Task: find which of 11 antimony-doped crystals has a change in volume per atom of 2.78 %, within 0.10 %. The change in volume per atom is calculated for one candidate at a time with PBEsol in VASP.

Each candidate's distance to the site's neighbours, as obtained in earlier calculations, is given here.

```
candidate  crystal structure                      defect  mean distance to neighbours (Å)
Ge2SiN4               spinel  Sb-doped, cell of 56 atoms                           1.9932
SiGe4SnN8               C2/m  Sb-doped, cell of 28 atoms                           2.0872
SiSn3O8                  R-3  Sb-doped, cell of 24 atoms                           2.1225
GeSn                    P3m1  Sb-doped, cell of 24 atoms                           2.7755
ZnHgTeSe                P3m1  Sb-doped, cell of 36 atoms                           2.6647
BaPbS2                  R-3m  Sb-doped, cell of 28 atoms                           3.2076
CdS2                    Pa-3  Sb-doped, cell of 24 atoms                           2.4163
Al4As3P                 Amm2  Sb-doped, cell of 32 atoms                           2.5982
GeCS4                    I-4  Sb-doped, cell of 30 atoms                           2.5496
ZnGa2O4               spinel  Sb-doped, cell of 28 atoms                           2.1534
Pb4Se3S                 R-3m  Sb-doped, cell of 32 atoms                           3.0663
```

Among antimony-doped crystals, earlier results show that a larger distance to the site's neighbours mostly goes with a smaller change in volume per atom. This guides the choice of candidates.

Starting with Sb-doped Pb4Se3S, the result is 0.15 %. To raise the result, Sb-doped CdS2 is tried, with a smaller distance to the site's neighbours of 2.4163 Å. It gives 2.81 %. This crystal is the one sought, and the search ends.